Target: an effective electron mass of 0.244 mₑ, within 0.030 mₑ, among 12 crystals that contain scandium. Calculations are PBE in GPAW, one candidate per run. The crystal structures had been relaxed with PBEsol before these calculations. Here is the minimum direct gap of each candidate, as known from earlier work:

```
candidate     structure  minimum direct gap (eV)
Sc2AlBiO6            Cm                      2.3
ScIn3N4              Cm                      0.8
MgSc2In2CdO8         Pm                      1.8
ScInO3              R32                      3.2
YSc2Al3N6          C2/m                      0.7
ScInO3         P6_3/mmc                      2.4
ScInCu2O4          P2/m                      1.4
Sc5AlN6           P-6m2                      1.5
Y3Sc2GaN6            Cm                      0.9
Sc3Al2InN6         P3m1                      1.4
ScInN2               Cm                      1.5
ScTaSi2O8         I-4m2                      4.0
```

Among crystals that contain scandium, a larger minimum direct gap has mostly gone with a larger effective electron mass in earlier results, so I let that guide the choice.

For Sc5AlN6, the first candidate, the result is 0.448 mₑ.

Above target. Next candidate: Y3Sc2GaN6, minimum direct gap 0.9 eV, which is smaller. It gives 0.245 mₑ.

Close enough to 0.244 mₑ. This is the one.